Here, 12 crystals that contain phosphorus are candidates. One of them should have a volume per atom of 10.56 Å³, within 0.90 Å³. The candidates are calculated one by one with PBE, using VASP 6.6.1. The mean atomic mass is already known for each candidate. It is listed below.

```
candidate          mean atomic mass (u)
InP (CsCl type)                      73
Ga4Sb3P (Pm)                         84
B3P2 (R32)                           19
Al2BP3 (P6_3mc)                      26
CsPbP2 (P4/mmm)                     101
SbP (zinc blende)                    76
Al2GaP2 (P4/mmm)                     37
CsP4 (P4/mmm)                        51
Ti3PO6 (Fm-3m)                       27
Al2GaP3 (P-3m1)                      36
GeP4 (I4/mmm)                        39
GaSb5P (F-43m)                      101
```

Earlier results are available for crystals that contain phosphorus. They show that those with a higher mean atomic mass mostly have a larger volume per atom, and the candidates are chosen accordingly.

A first calculation is made for Al2GaP2. It gives 21.82 Å³. This is too high. So a crystal with a lower mean atomic mass is taken next: B3P2, with 19 u. It gives 10.33 Å³. The target of 10.56 Å³ is met by this crystal. The search stops here.